# Screening crystals that contain tungsten for a given minimum direct gap

Here is how I searched 14 crystals that contain tungsten for a minimum direct gap of 0.892 eV, to within 0.010 eV. Each candidate was calculated separately with rev-vdW-DF2 in Quantum ESPRESSO. From earlier calculations, the formation energy of each candidate is already known:

\begin{tabular}{lr}
\hline
candidate & formation energy (eV/atom) \\
\hline
W2Mo2Te7S (Cm) & -0.2119 \\
WMoSe4 (Pmma) & -0.6201 \\
W2Mo2Te7Se (Pm) & -0.1837 \\
W2Mo2TeSe7 (P3m1) & -0.5593 \\
WMoTeSe3 (P-3m1) & -0.4591 \\
WMoSe2S2 (P-6m2) & -0.8127 \\
NbReW2Se8 (Pmm2) & -0.6168 \\
W4TeSe3S4 (Pm) & -0.6842 \\
WMoTe4 (Cc) & -0.1431 \\
W2TeSe3 (Pmn2\_1) & -0.4054 \\
WTeSe (Pnnm) & -0.2733 \\
W2Mo2Te5S3 (Pm) & -0.3910 \\
W3MoTe4Se4 (Pm) & -0.3139 \\
WMo3S8 (P-6m2) & -1.0205 \\
\hline
\end{tabular}

The choice was guided by earlier results on crystals that contain tungsten: those with a higher formation energy mostly have a smaller minimum direct gap.

For W2TeSe3, my first calculation, I got 1.002 eV.

That was too high. I tried W3MoTe4Se4 next, with a formation energy of -0.3139 eV/atom, which is higher, and found 0.897 eV.

So this is the crystal I was looking for, and I stopped after two runs.